Sought is the biaxial strain in the (001) plane at which MnFe2Co2Ni7 (Amm2) has a mean nearest-neighbour distance of 2.3607 Å, within 0.0040 Å. Calculations with PBEsol in VASP are used. The settings available for runs are limited to -3.6, -2.4, -1.2 and 0 %.

At 0 %, a value of 2.4360 Å is obtained. It is known that stretching a crystal usually moves its atoms apart. With the current value too high, −1.2 % was therefore chosen next, and 2.4170 Å was obtained.

The direction was right, but the change was too small. At −2.4 %, further on, 2.3880 Å is obtained. Linear estimation from the last two runs gives about −3.5 %. The run is made at −3.6 %, the closest available, with the result 2.3591 Å. The target is met at −3.6 % with 2.3591 Å. In all, four runs were made.